### Adjustment of share of Zr replaced by Sn to reach a target volume per atom in ZrO2 (P4_2/nmc)

To establish the share of Zr replaced by Sn that gives ZrO2 (P4_2/nmc) a volume per atom of 11.921 Å³, within 0.010 Å³, a series of SevenNet-0 calculations is run in SevenNet 0.13.0. Calculations are available only at 0, 25, 50, 75 and 100 %.

The search begins at 0 %, where the result is 11.752 Å³. A value that is too low at the very edge of the range leaves only one direction open. Accordingly, 50 % is tried next, with a result of 11.925 Å³.

This satisfies the tolerance. The search therefore ends, having required two runs in total. By interpolation between the runs, the exact target of 11.921 Å³ would correspond to about 48.8 %.